### A worked example: pressure and the band gap of Al4SbAsP2 (Pmm2)

Our question: at what pressure does the band gap of Al4SbAsP2 (Pmm2) reach 0.46 eV, within 0.01 eV? We answer it with PBE calculations in VASP. We can only run the calculation at a fixed set of settings. These are 0, 1.5, 3 and 6 GPa.

Run one, at 0 GPa, gives 0.59 eV. We started at the extreme setting. The value was too high. So we can only move in one direction, and 3 GPa comes next. It gives 0.46 eV. This is close enough to the target of 0.46 eV. We stop here.